Which of 9 crystals of space group Fmm2 has a degree of spin polarisation near the Fermi level of 91.9 %, within 2.0 %? The degree of spin polarisation near the Fermi level is calculated with PBEsol in GPAW, one candidate at a time. Earlier calculations give the following mean nearest-neighbour distance for each of the candidates.

```
candidate    mean nearest-neighbour distance (Å)
K2OsBr3Cl3                                  2.63
FeCoNi2B2                                   2.11
Tl2OsBr3Cl3                                 2.62
Rb2OsBr3Cl3                                 2.65
Li2VSe2                                     2.51
FeCoPt2B2                                   2.24
Cs2OsBr3Cl3                                 2.67
FeCo2NiB2                                   2.11
Na2OsBr3Cl3                                 2.51
```

Earlier results for crystals of space group Fmm2 show that those with a larger mean nearest-neighbour distance mostly have a higher degree of spin polarisation near the Fermi level. This guides the choice of the next candidate.

The search starts with FeCo2NiB2, which gives a degree of spin polarisation near the Fermi level of 47.9 %. The result is too low. Turning to a larger mean nearest-neighbour distance, the next candidate is Li2VSe2 (2.51 Å), which gives 90.6 %. The crystal therefore meets the condition, and no further candidates need to be checked.